Screening of crystals of two elements for a target Debye temperature

Which of 11 crystals of two elements has a Debye temperature of 202 K within 10 K? Candidates are calculated one after the other with r2SCAN+D4 in the unnamed code.

Values of volume per atom for each candidate, from earlier calculations, are listed below.

```
candidate	structure	volume per atom (Å³)
CuBr	zinc blende	22.3
InAs	zinc blende	28.2
BAs	zinc blende	13.5
AgBr	zinc blende	30.0
GaAs	zinc blende	22.5
BaS2	C2/c	29.4
HgF2	fluorite	14.1
ZnF2	Pbcn	11.2
AlAs	zinc blende	22.7
MgS2	R-3m	20.3
Bi5Sb3	R3m	34.2
```

For crystals of two elements, earlier results indicate that a larger volume per atom mostly goes with a lower Debye temperature. The next candidate is chosen on this basis. The search starts with InAs, which gives 249 K. Since the value is above the target, AgBr is chosen next for its larger volume per atom of 30.0 Å³. It yields 62 K. A linear estimate from the last two results gives a volume per atom of roughly 28.7 Å³. The closest remaining candidate is BaS2 (29.4 Å³), with a result of 211 K. With this result the target of 202 K is met. This is the crystal sought.